Which biaxial strain in the (0001) plane gives HfSeS (P3m1) a band gap of 1.528 eV, to within 0.020 eV? Calculations with HSE06@PBE in GPAW are used to find out. Structural relaxation was carried out separately, with PBE+D3(BJ), prior to these calculations. Consider only -1, 0, +1 and +2 %, since runs at any other setting are not possible here.

We begin at 0 % and obtain 1.350 eV. The first value lies below the target. A second run at +2 % is needed to find the direction, and it yields 1.588 eV. The results at 0 % and +2 % bracket the target. A run at +1 % follows and gives 1.518 eV. This lies within the tolerance, and the search ends.